**Candidates among crystals of space group P-6m2 with a prescribed formation energy**

Which of 9 crystals of space group P-6m2 has a formation energy of -0.261 eV/atom, within 0.060 eV/atom? The formation energy is calculated for one candidate at a time, with LDA in SIESTA. Listed below, for each candidate, is the mean nearest-neighbour distance as obtained in earlier calculations.

| candidate | mean nearest-neighbour distance (Å) |
|---|---|
| Mg5CdO6 | 2.05 |
| LiCd7 | 2.93 |
| TaNbMo2S8 | 2.42 |
| Na2NCl | 2.32 |
| ZnHgS2 | 2.44 |
| ScAuSi | 2.58 |
| TaNb3N4 | 2.18 |
| NaGaTeSe | 2.62 |
| GaInTeSe | 2.59 |

Earlier results for crystals of space group P-6m2 show that those with a larger mean nearest-neighbour distance mostly have a higher formation energy. This was used to guide the choice of candidates.

For the first candidate, TaNbMo2S8, a value of -1.327 eV/atom is found. A crystal with a larger mean nearest-neighbour distance is required, as the last value is too low. NaGaTeSe, whose mean nearest-neighbour distance is 2.62 Å, yields -0.192 eV/atom. A straight line through the last two results puts the target at a mean nearest-neighbour distance of about 2.61 Å. Of the remaining candidates, GaInTeSe comes closest (2.59 Å), and it gives -0.406 eV/atom. Outcome of the search: no match found. The interval from 2.59 Å to 2.62 Å in mean nearest-neighbour distance was pointed to by the data and by the selection rule, and no untried candidate is located there. The closest value, -0.192 eV/atom, belongs to NaGaTeSe.